## Screening crystals that contain oxygen for a target minimum direct gap

Among 12 crystals that contain oxygen, we look for one whose minimum direct gap equals 2.9 eV, within 0.1 eV, calculating one candidate after another with BLYP in Quantum ESPRESSO 7.5. Before these calculations, we relax all crystal structures with PBE.

For all candidates, the mean atomic mass is available beforehand, as listed below.

```
candidate,structure,mean atomic mass (u)
La2ScInO6,R3,53.4
CaBi2O4,spinel,74.6
SnO2,R32,50.2
ScAl2InO6,R3,31.0
Ga2O3,C2/m,37.5
SiGeO4,F-43m,27.5
GeO2,R32,34.9
SiO2,R32,20.0
Sc2AlBiO6,R3,42.2
AlInO3,R3c,38.0
BiVO4,I4_1/amd,54.0
ScAlO3,R3c,24.0
```

The search draws on earlier results for crystals that contain oxygen, which show that a higher mean atomic mass mostly comes with a smaller minimum direct gap.

A calculation on La2ScInO6 opens the search and returns 4.2 eV.

This is too high, so the next candidate has a higher mean atomic mass: CaBi2O4, at 74.6 u. It gives 1.9 eV.

This is too low, so the next candidate has a lower mean atomic mass: BiVO4, at 54.0 u. It gives 2.7 eV.

The search ends here without a match. The results so far and the search rule place the wanted crystal at mean atomic mass between 53.4 u and 54.0 u, but none of the untried candidates falls in that range. The closest result is that of BiVO4, at 2.7 eV.